So for Ba4Ta2O9 (P6_3/m), we're looking for the biaxial strain in the (0001) plane where the volume per atom comes out at 17.812 Å³, within 0.040 Å³. The runs are PBEsol, done in VASP. We can't pick any setting we like. We can run at -2.4, -1.2, 0, +1.2 and +2.4 %, and only there.

First run: 0 %. Result: 17.653 Å³. Our value is too low. Because stretching a crystal usually gives it more volume, the next step is +2.4 %. It gives 18.000 Å³. Draw a straight line through the last two runs. It hits the target at about +1.1 %. The nearest setting we can use is +1.2 %. There we get 17.835 Å³. Close enough to 17.812 Å³. We can stop.

Here are all the runs, in the order we made them.

```
strain (%)  volume per atom (Å³)
0                         17.653
2.4                       18.000
1.2                       17.835
```